**Tuning the mean nearest-neighbour distance of Zr2Hf2C3N (R-3m) by varying the biaxial strain in the (10-10) plane**

Here it is shown how the biaxial strain in the (10-10) plane can be found at which the mean nearest-neighbour distance of Zr2Hf2C3N (R-3m) equals 2.3133 Å to within 0.0004 Å. Each run is a calculation with PET-OMat-S in UPET. Runs are restricted to a fixed set of settings, namely -0.8, 0, +0.8 and +1.6 %.

The search is started at 0 %, where 2.3118 Å is obtained.

The result obtained so far is too low. This can be corrected by using the fact that stretching a crystal usually moves its atoms apart. On that basis +0.8 % is chosen, giving 2.3123 Å.

The value has moved towards the target, but not far enough. So the setting is moved further in the same direction, to +1.6 %, where 2.3132 Å is obtained.

The difference from the target, 2.3133 Å, is now within the tolerance, so the search can be ended.